The share of Sn replaced by Si at which the lattice parameter b of SnS2 (I-42d) reaches 7.9849 Å, within 0.0300 Å, is sought here by calculations with PBE in GPAW. The settings considered here are restricted to 0, 25, 50, 75 and 100 %.

An initial run is made at 0 % and results in 8.6327 Å. The first calculation used the setting at one end of the range and gave a value above the target. The search was accordingly restricted to the remaining side, where 50 % yielded 8.3164 Å. Since the target was approached but not reached, the setting is moved further, to 75 %, resulting in 8.2136 Å. The change was in the correct direction but insufficient. A run further on, at 100 %, yields 7.9923 Å. The result is therefore sufficiently close to the target of 7.9849 Å, and no further runs were needed.